The goal is a Young's modulus of 90.92 GPa, within 6.00 GPa. There are 12 crystals of space group Cm to choose from, and each is calculated with PET-MAD-S 1.6 in UPET 0.3.1 only when needed. Earlier calculations give the mean nearest-neighbour distance of each candidate, listed in the table below.

| candidate | mean nearest-neighbour distance (Å) |
|---|---|
| Al5InSbAs3P2 | 2.45 |
| Ge2Sn2Te3S | 2.80 |
| Ta5NbC3 | 2.19 |
| Mg2Zn3Cd2HgTe8 | 2.70 |
| AlGa3Sb3P | 2.52 |
| Sc5InN6 | 2.14 |
| PtSnTe2S2 | 2.55 |
| Sr2Pb2Bi2AsCl3 | 2.96 |
| Zn3Hg5Se4S4 | 2.50 |
| YAl3In4N8 | 2.00 |
| Hg4TeSe3 | 2.70 |
| Cd5HgTeSe5 | 2.67 |

Earlier results for crystals of space group Cm show that those with a larger mean nearest-neighbour distance mostly have a lower Young's modulus, and this guides the choice.

1. Starting with Mg2Zn3Cd2HgTe8, the result is 43.14 GPa.
2. Too low. A smaller mean nearest-neighbour distance is needed, so PtSnTe2S2 (2.55 Å) is next, giving 51.01 GPa.
3. The result is too low, so the search moves to a smaller mean nearest-neighbour distance. For Al5InSbAs3P2, with 2.45 Å, the value is 92.59 GPa.

This crystal matches the target of 90.92 GPa within the tolerance, so it is the one we were looking for.